**Ni4SiGe (Pmn2_1): setting the Young's modulus by changing the share of Ni replaced by Ru**

For Ni4SiGe (Pmn2_1), the share of Ni replaced by Ru is changed until the Young's modulus is 154 GPa, within 5 GPa. All runs are done with MACE-MPA-0 in MACE 0.3.16. Only the values 25, 62.5, 75 and 100 % can be sampled in the calculations.

At 100 %, the first run gives 264 GPa. Run one used the outermost setting, and the value came out too high. The remaining settings are all on one side. The search moved to 62.5 %. This run gave 168 GPa. Not far enough yet. Continuing in the same direction, the run at 25 % gives 155 GPa. This is within the tolerance of the target. The search ends here.